# Which of the crystals that contain nitrogen has the wanted density?

This search looks among 14 crystals that contain nitrogen for a density of 11.440 g/cm³ within 0.300 g/cm³. Candidates are taken one by one, and each is calculated with PBEsol in VASP. The mean atomic mass of each candidate is already known and is listed below.

```
candidate    structure  mean atomic mass (u)
MgSiGeSnN4          Pm                    37
Hf2TiC2N          P3m1                    74
Hf2Ti2C3N         R-3m                    63
GaIn2SbN4         P3m1                    60
Au2HgN          P4/mmm                   152
Tc2N3F3             C2                    37
Sc3Hf2N3O4        Immm                    50
Mo2N          I4_1/amd                    69
Ti4SN4O             Cm                    30
Sc3Ga2N5          R-3m                    34
Ca3SbN           Pm-3m                    51
AlGa2As2N         Imm2                    55
AlGa5N6           P31m                    38
YAl2Ga4InN8         Cm                    41
```

We can use a trend from earlier results for crystals that contain nitrogen: those with a higher mean atomic mass mostly show a higher density.

1. The search begins with AlGa2As2N, for which the density is 5.075 g/cm³.
2. Since the result is below the target, the next candidate should have a higher mean atomic mass. We choose Au2HgN (152 u), which gives 11.500 g/cm³.

This matches the target of 11.440 g/cm³ within the tolerance, so this crystal is the one we were looking for, found after two runs.